## Biaxial strain in the (001) plane required for a target density in SrPtGe3 (I4mm)

The aim was a density of 7.945 g/cm³ for SrPtGe3 (I4mm), with a tolerance of 0.020 g/cm³, reached by varying the biaxial strain in the (001) plane. All runs were done in CP2K at the rev-vdW-DF2 level. Runs were available for -4.5, -3, -1.5 and 0 %, and only for these.

A first run was made at 0 %. It gave 7.726 g/cm³. It is known that stretching a crystal usually lowers its density. With the value too low, -3 % was chosen next and gave 7.955 g/cm³. This lay close enough to 7.945 g/cm³, and the search was ended after two runs. Interpolation between the runs put exactly 7.945 g/cm³ at about -2.87 %.